Calculations with MACE-MPA-0 in MACE are used to determine the biaxial strain in the (001) plane at which the density of Zr3Ti3In2C2 (P-4m2) comes to 6.404 g/cm³, within a tolerance of 0.009 g/cm³. A run is possible at each of 0, +0.75, +1.5 and +2.25 %, and these are the only settings we can use.

Starting at +2.25 %, we obtain 6.285 g/cm³. The result up to this point is too low. It is known that stretching a crystal usually lowers its density, so the setting has to be shifted accordingly, and with +1.5 % the calculation gives 6.345 g/cm³. The linear estimate based on the two most recent runs is about +0.76 %. Since +0.75 % is the nearest setting available, we calculate there and find 6.405 g/cm³. Since this is within the tolerance, no further runs are needed, and the search ends after three runs.